The aim is to find the strain along [110] under uniaxial stress at which the band gap of Sr2HfTiO6 (P4/mmm) reaches 2.42 eV, within 0.01 eV. This is determined from PBEsol calculations in GPAW 26.7.0. No runs can be made at settings other than 0, +0.5, +1 and +1.5 %.

The first run, at +1.5 %, gives 2.37 eV. Starting from an extreme setting gave a value that is too low. That leaves settings on one side only, and the next run, with +0.5 %, gives 2.42 eV. This is within the tolerance, and the search ends here.